**Which biaxial strain in its plane brings the film height of ZrVTe2Se2 (single layer) to a set value?**

For ZrVTe2Se2 (single layer), find the biaxial strain in its plane that gives a film height of 3.44 Å, to within 0.01 Å. You compute each setting with PET-OMat-S in UPET 0.3.1. Only the settings 0, +0.8, +1.6 and +2.4 % are available for runs.

A first calculation at 0 % gives 3.47 Å. The first value is too high, and the setting behind it already lies at the edge of the range. The remaining candidates all lie on one side, and +0.8 % comes next. It yields 3.44 Å. The value is within the tolerance, and the search ends after two runs.